We have 11 crystals that contain tantalum and want the one whose formation energy is -2.5774 eV/atom, within 0.1000 eV/atom. Each candidate gets its own PBEsol calculation in SIESTA, one after another. Earlier calculations provide the mean nearest-neighbour distance for all of the candidates, collected in this table:

| candidate | mean nearest-neighbour distance (Å) |
|---|---|
| TiTaSi2 (Cmmm) | 2.56 |
| Ta2CrC3 (P-3m1) | 2.15 |
| TaMo7 (P4/mmm) | 2.72 |
| Ta2AlRhO8 (Imm2) | 1.94 |
| YTaO4 (Cmmm) | 2.02 |
| TaCu3 (Cu3Au type) | 2.65 |
| K2TaAgS4 (Fddd) | 2.57 |
| TaC (rock salt) | 2.22 |
| HfTa5C6 (P-3m1) | 2.23 |
| TaBiO4 (Cmmm) | 2.04 |
| TaNO (C2/m) | 1.94 |

We lean on earlier results for crystals that contain tantalum here, which show that those with a larger mean nearest-neighbour distance mostly also have a higher formation energy.

1. Our first pick is K2TaAgS4. It comes out at -1.1283 eV/atom.
2. The value lies above the target. A crystal with a smaller mean nearest-neighbour distance should help, so TaC (2.22 Å) is next, giving -0.7306 eV/atom.
3. For TaC the rule of thumb fails, and the result drifts away from the target. So the mean nearest-neighbour distance isn't everything, and we carry on. We're above the target, so we pick Ta2AlRhO8, whose mean nearest-neighbour distance of 1.94 Å is smaller. That gives -2.6299 eV/atom.

So the search stops here, since this crystal is the one we were after, found after three runs.